Log: density of TiNiSn (half-Heusler) as a function of pressure

I want to find the pressure at which the density of TiNiSn (half-Heusler) reaches 7.48 g/cm³, within 0.02 g/cm³, using MACE-MPA-0 calculations in MACE. My runs have to be done at one of 0, 2.5, 5 and 7.5 GPa.

First setting tried: 0 GPa. Result: 7.11 g/cm³. Result is too low. From physics, pressure raises the density. Next I ran 2.5 GPa, and it gave 7.24 g/cm³. By a straight line through the last two results, the target lies at about 7.1 GPa. I ran the nearest setting, 7.5 GPa, and got 7.48 g/cm³. This is within tolerance, so the search ends after three runs.